The aim is to find, among 12 films that contain aluminium, one with a band gap of 2.334 eV, within 0.100 eV. Candidates are calculated one by one with PBE in Quantum ESPRESSO.

Below is the mean nearest-neighbour distance for each candidate, as found in earlier calculations.

| candidate | crystal structure | film | mean nearest-neighbour distance (Å) |
|---|---|---|---|
| Al2Pt(110) | antifluorite | 6.3 Å | 2.527 |
| AlInSbP(11-20) | P3m1 | 4.3 Å | 2.461 |
| TaAlO4(110) | I4_1md | 6.9 Å | 1.884 |
| Mn2ZnAl(110) | P4/mmm | 7.7 Å | 2.608 |
| Al2Ni(001) | Immm | 16.0 Å | 2.558 |
| ZrAl3(100) | I4/mmm | 7.9 Å | 2.781 |
| ScAl3Pd2(111) | – | 14 Å, Sc at the surface | 2.581 |
| Ga3AlN4(010) | Cm | 4.8 Å | 1.870 |
| AlP(110) | zinc blende | 3.9 Å | 2.300 |
| AlGaInP3(11-20) | P3m1 | 6.0 Å | 2.392 |
| Al2O3(11-20) | R3m | 10.6 Å | 1.821 |
| KAlF4(100) | – | 7 Å, F at the surface | 1.871 |

Among films that contain aluminium, a larger mean nearest-neighbour distance has mostly gone with a smaller band gap in earlier results. The choice follows this trend.

1. The first candidate is TaAlO4(110), with a band gap of 3.426 eV.
2. That is too high, so the next candidate has a larger mean nearest-neighbour distance: AlP(110), at 2.300 Å. It gives 2.306 eV.

The result lies within the tolerance, so this is the crystal being sought.